Calculations with PBEsol in VASP, done one candidate at a time, are used to find which of 14 crystals that contain oxygen has a volume per atom of 30.17 Å³ within 0.20 Å³. For every candidate the mean atomic mass is already available:

```json
[
  {"candidate": "Fe2PbO4", "structure": "Ama2", "mean atomic mass (u)": 54.7},
  {"candidate": "TaNbCu2O6", "structure": "R-3", "mean atomic mass (u)": 49.7},
  {"candidate": "LiTa2O5", "structure": "Pnma", "mean atomic mass (u)": 56.1},
  {"candidate": "HfTi2VO8", "structure": "Pmmm", "mean atomic mass (u)": 37.8},
  {"candidate": "Zn4CdO5", "structure": "Imm2", "mean atomic mass (u)": 45.4},
  {"candidate": "CaTi2PbO6", "structure": "Imm2", "mean atomic mass (u)": 43.9},
  {"candidate": "Ta2PdO6", "structure": "P4_2/mnm", "mean atomic mass (u)": 62.7},
  {"candidate": "SiGe2CN4O2", "structure": "P1", "mean atomic mass (u)": 27.3},
  {"candidate": "TaAsO5", "structure": "C2/c", "mean atomic mass (u)": 48.0},
  {"candidate": "K3Mo2Br10O", "structure": "I4/mmm", "mean atomic mass (u)": 70.3},
  {"candidate": "BaSc2HfO6", "structure": "R32", "mean atomic mass (u)": 50.2},
  {"candidate": "CrO2", "structure": "fluorite", "mean atomic mass (u)": 28.0},
  {"candidate": "Sr2AgIO6", "structure": "Fm-3m", "mean atomic mass (u)": 50.6},
  {"candidate": "Nb2O5", "structure": "Pmmn", "mean atomic mass (u)": 38.0}
]
```

The choice is guided by earlier results for crystals that contain oxygen: those with a higher mean atomic mass mostly have a larger volume per atom. The search opens with CrO2, whose volume per atom comes out as 8.40 Å³. With the result too low, K3Mo2Br10O is chosen for its higher mean atomic mass of 70.3 u. It returns 30.25 Å³. That value meets the target of 30.17 Å³, so this crystal is the one looked for.